Which of the 14 crystals of space group Cm that contain nitrogen has a band gap of 1.540 eV? A result within 0.070 eV is accepted, and the band gap is obtained for each candidate separately from LDA calculations in CP2K. Prior to these calculations, each crystal structure was relaxed with PBE. For all candidates, the mean atomic mass is known in advance. The values are as follows.

```
candidate	mean atomic mass (u)
Al3Ga3In2N8	39.49
Sc3Al2InN6	32.31
Al3GaIn2N6	38.70
Al3In5N8	47.94
AlGa5PN5	39.72
AlGa7N8	39.19
Al5In3N8	36.96
Al5GaN6	24.06
Sc3AlB2N6	22.29
AlGa3In3BN8	43.97
Al2Ga3In3N8	44.98
Al3Ga5N8	33.85
Ga3InN4	47.50
Sc2AlGaIn2N6	41.69
```

The selection is guided by earlier results for crystals of space group Cm that contain nitrogen, in which a higher mean atomic mass mostly accompanies a smaller band gap.

The first candidate is Sc3Al2InN6, and its band gap is found to be 2.405 eV.

A value above the target calls for a crystal with a higher mean atomic mass. The choice falls on AlGa5PN5 (39.72 u), which yields 0.000 eV.

The linear estimate from the last two results is a mean atomic mass of about 34.98 u. Since Al3Ga5N8, at 33.85 u, is the closest candidate remaining, it is calculated next, giving 2.532 eV.

Drawing a straight line through the two most recent results places the target near a mean atomic mass of 36.15 u. The candidate closest to this is Al5In3N8 (36.96 u), which yields 1.712 eV.

If the last two results are joined by a straight line, the target corresponds to a mean atomic mass of roughly 37.61 u. Among those not yet calculated, Al3GaIn2N6 (38.70 u) is nearest, and the result is 1.522 eV.

The search is concluded here, as this crystal gives the required value.